Which of 12 crystals of two elements comes to a minimum direct gap of 3.89 eV, within 0.30 eV? Calculations with AM05 in VASP 6.6.1, made one candidate at a time, answer this. The geometry of each crystal comes from a prior relaxation with r2SCAN. The following table gives the known mean atomic mass for every candidate.

| candidate | mean atomic mass (u) |
|---|---|
| GeC (zinc blende) | 42 |
| CaF2 (Pnma) | 26 |
| HfO2 (rutile) | 70 |
| WO3 (P2_1/c) | 58 |
| CdCl2 (Pnnm) | 61 |
| Si3Ge2 (R-3m) | 46 |
| CdCl2 (Pbcn) | 61 |
| ZrO2 (P4_2/nmc) | 41 |
| Ga3Fe (P4_2/mnm) | 66 |
| CaF2 (rutile) | 26 |
| SeO2 (P2_12_12_1) | 37 |
| In3Fe (P4_2/mnm) | 100 |

The choice was guided by earlier results for crystals of two elements, in which a higher mean atomic mass mostly came with a smaller minimum direct gap.

I began with In3Fe, which gave 0.36 eV. With the result too low, a lower mean atomic mass was called for, and HfO2 (70 u) came next, giving 3.90 eV. That places the crystal within the tolerance, and the search among the candidates ended there.